### Tuning the effective electron mass of BaSrTi2O6 (R3m) by biaxial strain in the (0001) plane

At which biaxial strain in the (0001) plane does the effective electron mass of BaSrTi2O6 (R3m) come to 0.868 mₑ, within 0.010 mₑ? We answer this with calculations using PBE in VASP. The setup permits runs at -2.4, -1.6, -0.8 and 0 %. No intermediate or further settings enter the calculation.

At 0 %, the first calculation yields 1.166 mₑ. With the first setting at the edge of the range and its value too high, the search has only one direction to go. It proceeds to -0.8 %, which gives 1.039 mₑ. Drawing a straight line through the last two results, we expect the target at about -1.88 %. The run at -1.6 %, the nearest setting, yields 0.953 mₑ. A linear estimate from the last two runs places the target near -2.39 %. We run at -2.4 %, the closest setting available, and obtain 0.871 mₑ. The value falls within the tolerance. We stop the search.